**A crystal with a chosen volume per atom among crystals of space group Pm-3m**

Candidates from a set of 12 crystals of space group Pm-3m are calculated one at a time with r2SCAN in VASP 6.6.1, until one shows a volume per atom of 12.82 Å³ within 0.90 Å³. We list the known mean atomic mass of all candidates below.

| candidate | mean atomic mass (u) |
|---|---|
| Ca3ZnSe4 | 63 |
| YRh3B | 82 |
| Sr3GeSe4 | 81 |
| Mg3PbS4 | 51 |
| La3GaBr3 | 104 |
| Ca3ZnS4 | 39 |
| Al4P3N | 27 |
| K4I3Cl | 72 |
| Al4AsN3 | 28 |
| ZrHf3N4 | 85 |
| CoNi3Si8 | 38 |
| CaMg3O4 | 22 |

The choice follows a trend from earlier results for crystals of space group Pm-3m: those with a higher mean atomic mass mostly show a larger volume per atom.

For Ca3ZnSe4, the first candidate, we obtain a volume per atom of 24.66 Å³.

Since the result is too high, the next candidate has a lower mean atomic mass. For Al4AsN3 (28 u), we obtain 10.89 Å³.

A linear estimate from the last two points suggests a mean atomic mass near 33 u. The closest remaining candidate is CoNi3Si8, at 38 u, giving 12.76 Å³.

The result identifies this crystal as the one sought.